Finding the pressure at which CdS (zinc blende) attains a chosen density

The aim here is to find at which pressure the density of CdS (zinc blende) comes to 4.50 g/cm³, within 0.04 g/cm³. I answer this with PBE calculations in the unnamed plane-wave code. Calculations can be carried out only at the following settings: -2, -1, 0, 3, 15, 30, 50, 75 and 100 GPa.

The initial calculation at 0 GPa resulted in 4.61 g/cm³.

It is known that pressure raises the density. As my value so far was too high, I moved to -1 GPa, where the calculation gave 4.52 g/cm³.

The result agrees with the target within the tolerance, and the search was complete after two runs.